The question is at which pressure the mean nearest-neighbour distance of AlGaCO (R3m) reaches 1.880 Å, within 0.005 Å. Calculations with r2SCAN in the unnamed plane-wave code are used to answer it. Calculations could be carried out only at the following settings: 0, 5, 10 and 20 GPa.

The initial run at 5 GPa returned 1.908 Å.

Given that pressure usually brings the atoms closer together, a value that is too high indicates on which side the next setting should lie. Accordingly, 10 GPa was chosen and gave 1.894 Å.

The change was in the right direction but insufficient, so the setting was moved further, to 20 GPa. It gave 1.871 Å.

No available setting gives a result within the tolerance. The two settings on either side of the target of 1.880 Å are 10 GPa and 20 GPa, and the closer of them is 20 GPa, which gave 1.871 Å. Linear interpolation between their results indicates a setting of about 16.1 GPa.